The question was which of 10 crystals of the NiAs type reaches a volume per atom of 14.53 Å³ within 0.90 Å³, and we answered it by calculating one candidate at a time with PBEsol in the unnamed code. The table gives the known mean atomic mass of every candidate.

```
candidate  mean atomic mass (u)
PtSb                     158.42
MoSe                      87.46
SiN                       21.05
NiO                       37.35
MnAs                      64.93
NiSb                      90.23
NaI                       74.95
NiBi                     133.84
TlCl                     119.91
PdSb                     114.09
```

Earlier results for crystals of the NiAs type show that those with a higher mean atomic mass mostly have a larger volume per atom, which guides the choice among these candidates.

The search began with MoSe, with a result of 16.36 Å³.

Since the result is too high, we chose NaI, whose mean atomic mass is lower at 74.95 u, and obtained 32.79 Å³.

With NaI the value moved the wrong way, so the mean atomic mass is not the only factor at work, and we carried on with the remaining candidates. Since the result is too high, we chose SiN, whose mean atomic mass is lower at 21.05 u, and obtained 8.43 Å³.

Joining the last two results by a straight line suggests a mean atomic mass of roughly 34.55 u. The closest remaining candidate is NiO, at 37.35 u, which yields 8.62 Å³.

This is too low, so we turned to a crystal with a higher mean atomic mass: MnAs, whose mean atomic mass is 64.93 u, gives 14.87 Å³.

The result falls within the tolerance, so this is the crystal the search was looking for.